The task here is to find the pressure at which Sr2TiPbO6 (P4/mmm) has a lattice parameter a of 4.0917 Å, allowing 0.0030 Å either way. The calculations use PBE in GPAW. The settings at which I am able to carry out runs are 0, 1.5, 3 and 6 GPa.

A run at 0 GPa comes first, and it yields 4.1216 Å. My result is too high at this point. Since pressure usually shortens the lattice parameters, the next setting should be 3 GPa. It gives 4.0930 Å. This is within the tolerance, so the search ends here.